Looking through crystals of three elements for a wanted volume per atom

The task is to pick out, from 8 crystals of three elements, a crystal whose volume per atom is 44.6 Å³ within 0.4 Å³. Candidates are run one after another with PBE in VASP. The mean atomic mass of each candidate is already known:

```
candidate  structure  mean atomic mass (u)
In2TeBr4        P6mm                 96.69
Mg3ZrN2        P-4m2                 32.03
BeAu2S2       P4/mmm                 93.41
Zn2BeSe3          Cm                 62.78
PtSiGe4        F-43m                 85.61
RbZr2Si3        Pmm2                 58.70
MgCd2O3         P4mm                 49.52
ZrAl3N4         Cmmm                 28.52
```

Past results for crystals of three elements: where the mean atomic mass is higher, the volume per atom is mostly larger too. Choosing candidates on that basis.

Run 1: RbZr2Si3, with a volume per atom of 24.6 Å³. Too low, so next a crystal with a higher mean atomic mass: BeAu2S2 (mean atomic mass 93.41 u), which gives 25.1 Å³. The value is too low, so the next pick has a higher mean atomic mass. In2TeBr4, with 96.69 u, gives 44.5 Å³. This is the crystal sought (target 44.6 Å³). Search stopped after three runs.